### Search over biaxial strain in the (100) plane for a set density in KLaSi4 (Pmmm)

PBE calculations in GPAW are used to find the biaxial strain in the (100) plane that gives KLaSi4 (Pmmm) a density of 3.33 g/cm³. A result within 0.01 g/cm³ counts as a match. Runs are available only at 0, +1, +2 and +3 %.

Starting at 0 % gives a value of 3.49 g/cm³. The last result was too high. The choice of the next setting follows from the fact that stretching a crystal usually lowers its density. That setting is +2 %. It yields 3.39 g/cm³.

By a straight line through the last two results, the target lies at about +3.2 %. +3 % is the nearest setting that can be used. It gives 3.33 g/cm³. That is within the allowed distance from 3.33 g/cm³. The search is complete.